## Crystals of space group Pm screened for a given longitudinal speed of sound

Among 10 crystals of space group Pm, we looked for a crystal with a longitudinal speed of sound of 2.767 km/s, within 0.100 km/s. Each candidate was calculated separately with SevenNet-0 in SevenNet.

The table below gives the mean atomic mass of every candidate, which was known beforehand.

```
candidate    mean atomic mass (u)
In6Sb2AsP3                     92
PdPt2IrSi4                    100
VNiSiGe                        53
NiPd2PtSi4                     72
CoPt3Si3Ge                    100
Mg3Zn2CdS6                     42
Al6Sb2AsP3                     48
NiPtIr2Ge4                    116
CuPb3Te2Se2                   137
CaMg7O2F12                     21
```

We used a trend seen in earlier results for crystals of space group Pm: a higher mean atomic mass mostly went with a lower longitudinal speed of sound. In6Sb2AsP3 was taken first, and its longitudinal speed of sound came out at 3.532 km/s. The result was above the target, and we moved to a higher mean atomic mass with NiPtIr2Ge4 (116 u), which gave 3.781 km/s. Against expectation from the rule of thumb, the value for NiPtIr2Ge4 moved away from the target, so other factors besides mean atomic mass played a part. The search was continued. Since the value was too high, the next candidate had a higher mean atomic mass. This was CuPb3Te2Se2, with a mean atomic mass of 137 u, and it gave 2.733 km/s. This crystal met the requirement, and no further candidates were checked.